The task was to find the strain along [100] under uniaxial stress at which the mean nearest-neighbour distance of NbMo3S8 (Imm2) reached 2.3992 Å, within 0.0005 Å. This was answered with calculations using PBE+D3(BJ) in VASP. Only the settings -2.4, -1.6, -0.8 and 0 % were accessible to the calculations.

Starting at 0 %, the calculation returned 2.4079 Å. The value at that point was too high. Since stretching a crystal usually moves its atoms apart, the next run used -0.8 %, which gave 2.4049 Å. The last two runs, joined by a straight line, pointed to about -2.32 %. The next run was therefore made at -2.4 %, the nearest available setting, and gave 2.3989 Å. The value fell within the tolerance around the target of 2.3992 Å, which ended the search.

Below, the runs are listed in the order they were made.

```
strain (%)  mean nearest-neighbour distance (Å)
0                                        2.4079
-0.8                                     2.4049
-2.4                                     2.3989
```